Using VASP with r2SCAN, 10 crystals of space group Pmn2_1 are screened one at a time for a density of 10.64 g/cm³, within 0.30 g/cm³.

Each candidate's mean atomic mass is available beforehand, as listed here.

```
candidate	mean atomic mass (u)
PtIrGe2	133.14
CdBi2O6	69.60
CoSbS	70.92
AlCuSe2	62.12
CuAg2Pb	121.62
Bi2Se2IBr	130.45
GaAlN2	31.18
B2AsN	27.64
GaAlP2	39.66
GaAlAs2	61.64
```

Within crystals of space group Pmn2_1, the mean atomic mass and the density have tended to rise together: those with a higher mean atomic mass mostly have a higher density. This informs the choice. The first candidate is CoSbS, and its density comes out as 6.94 g/cm³. The value is below target. A higher mean atomic mass should help, so CuAg2Pb (mean atomic mass 121.62 u) was run next and gives 10.81 g/cm³. CuAg2Pb meets the target with 10.81 g/cm³, after two runs.